## Choosing the pressure that gives Al2CoNi (P2_1) a target lattice parameter a

The task: find the pressure at which Al2CoNi (P2_1) has a lattice parameter a of 4.6632 Å, give or take 0.0050 Å. Each trial is an MEAM calculation run in LAMMPS 22 Jul 2025. Only the settings 0, 3, 6 and 9 GPa are open to us, so we work with these.

We start at 0 GPa. The result is 4.7291 Å.
The value so far is too high. Since pressure usually shortens the lattice parameters, the next setting should be 3 GPa. It gives 4.6935 Å.
A linear estimate from the last two runs puts the target at roughly 5.6 GPa. The nearest setting we can use is 6 GPa, which gives 4.6624 Å.
We are within the tolerance now, and the search stops.